## Locating the biaxial strain in the (0001) plane at which ZnBeTeSe (P3m1) reached the desired minimum direct gap

For ZnBeTeSe (P3m1), the aim was to find the biaxial strain in the (0001) plane at which the minimum direct gap came to 1.34 eV, to within 0.01 eV. This was done by calculations with LDA, using GPAW. Calculations could be performed at -1.5, -0.75, 0, +0.75 and +1.5 %, and at these settings alone.

The search began at −0.75 %, where the value came out at 1.37 eV.

The value was too high. Since one run alone did not indicate the direction, a second one followed at 0 %, giving 1.34 eV.

With this value inside the tolerance, the search was complete after two runs.